Adjusting biaxial strain in the (0001) plane to set the band gap of HfS2 (CdI2 type)

The question was at which biaxial strain in the (0001) plane the band gap of HfS2 (CdI2 type) reached 0.63 eV, within 0.01 eV. It was answered with LDA calculations in FLEUR MaX-R8.1. The calculations used structures previously relaxed with PBE+D3(BJ). Runs were available for -1, -0.5, 0, +0.5 and +1 %, and only for these.

The search began at 0 %, which gave 0.66 eV. The value was above the target. With one run only the direction was unknown, so −0.5 % was tried next, giving 0.63 eV. The search ended here, since the result was within the tolerance.